### Matching a minimum direct gap specification within crystals that contain lead

Target: a minimum direct gap of 1.02 eV, within 0.08 eV, among 11 crystals that contain lead. Each candidate is calculated in turn with LDA in GPAW. Structures used here had been relaxed beforehand with r2SCAN. Already available for all candidates is the mean atomic mass, shown below.

```
candidate    structure  mean atomic mass (u)
Pb8Se5S3          P2/m                134.29
ZrIn2PbO6          R32                 62.41
Hg2Pb6Se5S3         Pm                133.46
Si2GePbO8         P3m1                 38.67
CdPbS2            P3m1                 95.93
Pb8Se5S3          Pmmm                134.29
Pb3Se2S           Immm                135.27
Pb3Te2Se         P-3m1                159.30
ScTaPb2O6        Fm-3m                 73.63
ZnPb3Se2S2        P3m1                113.63
Pb4Se3S          P-6m2                137.22
```

For crystals that contain lead, earlier results link a higher mean atomic mass to a smaller minimum direct gap in most cases. The choice of candidates follows that trend.

Run 1: ScTaPb2O6, with 2.47 eV.

The value is above target. A higher mean atomic mass should help, so Pb4Se3S (mean atomic mass 137.22 u) was run next and gives 1.00 eV.

This is the crystal the search was looking for, so it ends here.